At which biaxial strain in the (001) plane does the in-plane stress of VW2 (Fmmm) come to −3.484 GPa within 0.700 GPa? This was determined from a series of RPBE calculations performed with VASP 6.6.1. Runs are available at -1.6, -0.8, +0.8 and +1.6 % and at no other settings.

A calculation at −1.6 % gives a value of −7.249 GPa. Given that more stretching needs more tensile stress, and that the value found so far is too low, the search continues at +0.8 %. The result there is 3.265 GPa. The last two values, joined by a straight line, point to about −0.74 %. Since −0.8 % is the closest available setting, it was used next and gives −3.492 GPa. With −3.492 GPa at −0.8 %, the target of −3.484 GPa is reached. The search took three runs.